## The band gap of crystals that contain indium and the search for a wanted value

We seek, among 10 crystals that contain indium, a crystal with a band gap of 0.5 eV to within 0.1 eV. Each candidate is calculated in turn with rVV10, using Quantum ESPRESSO. All structures had first been relaxed with PBEsol, and the present calculations were carried out on these relaxed structures. The table below lists the mean atomic mass, already known, for each of the candidates.

| candidate | structure | mean atomic mass (u) |
|---|---|---|
| In3Sb2P | P3m1 | 103.16 |
| AlGaIn2Bi2As2 | Pmm2 | 111.77 |
| AlInBiAs | Pmm2 | 106.43 |
| TaInN2O | C2/m | 67.96 |
| In4SbAs2P | Pm | 95.23 |
| GaInN2 | Pmc2_1 | 53.14 |
| ScAl2InN4 | P-42m | 33.72 |
| AlGaIn2S6 | P-6m2 | 51.87 |
| Y2AlInN4 | R3m | 46.96 |
| SrInH3 | cubic perovskite | 41.09 |

Earlier results for crystals that contain indium show that those with a higher mean atomic mass mostly have a smaller band gap. This guides the choice among the candidates.

The search starts with Y2AlInN4, and the result is 1.0 eV. Since the result exceeds the target, we turn to a higher mean atomic mass and take GaInN2, with 53.14 u, which gives 0.5 eV. This is the crystal that was sought, and the search ends here.